Tuning the density of states near the Fermi level of SrHfTe6 (single layer) through the biaxial strain in its plane

We look for the biaxial strain in its plane that brings the density of states near the Fermi level of SrHfTe6 (single layer) to 0.39 states/eV per atom, with a tolerance of 0.01 states/eV per atom. The calculations use PBEsol as implemented in GPAW 26.7.0. Runs can be carried out at 0, +1, +2 and +4 % but not in between or beyond these settings.

The search begins at 0 %, with a result of 0.36 states/eV per atom. Next came +1 %, which gave 0.39 states/eV per atom. It was chosen because the first run, made at the outermost setting, had produced a value that was too low, leaving only the settings on one side. With the result inside the tolerance around the target of 0.39 states/eV per atom, the search is complete.